It is asked which of 12 sheets that contain arsenic has a minimum direct gap of 1.77 eV, within 0.07 eV. The minimum direct gap is calculated with rev-vdW-DF2 in VASP for one candidate at a time. For each candidate, the mean nearest-neighbour distance has already been calculated. The values are given below.

```
candidate              form  mean nearest-neighbour distance (Å)
Tl3As5O9       single layer                                1.924
As4Te3S3       single layer                                2.544
AsN                2 layers                                1.910
Ti2Tl2AsPSe10  single layer                                2.439
WAsBr          single layer                                2.593
SnAsSe3        single layer                                2.504
GeAs           single layer                                2.469
SiPbSbAs       single layer                                2.532
PtAsF          single layer                                2.354
TiAsI              2 layers                                2.634
TiZnAs2S8      single layer                                2.225
AsPO4              2 layers                                1.594
```

Among sheets that contain arsenic, earlier results indicate that the minimum direct gap is mostly smaller where the mean nearest-neighbour distance is larger. The candidates are selected with this in mind.

For the first candidate, GeAs, the calculation gives 1.44 eV.

The value is too low. The next candidate is therefore Ti2Tl2AsPSe10, whose mean nearest-neighbour distance is smaller, at 2.439 Å, and for which 1.01 eV is obtained.

The calculation for Ti2Tl2AsPSe10 leads away from the target, contrary to the rule of thumb. Other factors besides the mean nearest-neighbour distance must be involved, and the search is resumed. Since the value falls short of the target, a candidate with a smaller mean nearest-neighbour distance is chosen, namely TiZnAs2S8 (2.225 Å). The calculation yields 0.37 eV.

Against the expectation from the rule of thumb, the value for TiZnAs2S8 lies further from the target. It follows that the mean nearest-neighbour distance is not all that matters, and further candidates are examined. To raise the result, a crystal with a smaller mean nearest-neighbour distance is required, and AsN, with 1.910 Å, is selected. It gives 1.76 eV.

Since this value lies within the tolerance, the crystal is identified as the one that was sought, four runs having been made in all.